Biaxial strain in the (0001) plane and the effective hole mass of MgCdGeSnO6 (R3)

At which biaxial strain in the (0001) plane does the effective hole mass of MgCdGeSnO6 (R3) equal 1.809 mₑ, within 0.020 mₑ? The question is answered by r2SCAN calculations in GPAW. Results may be obtained at -3, -1.5, 0, +1.5 and +3 %, but not at intermediate or other settings.

The first run, at 0 %, gives 1.940 mₑ.

The value lies above the target. To establish the direction, a second run is made at +3 %, with the result 2.078 mₑ.

A straight line through the last two runs reaches the target at about -2.8 %. The nearest available setting, -3 %, gives 1.685 mₑ.

The straight line through the two most recent points crosses the target at about -1.1 %. A run at -1.5 %, the nearest available setting, gives 1.809 mₑ.

This result lies within the tolerance, and the search ended.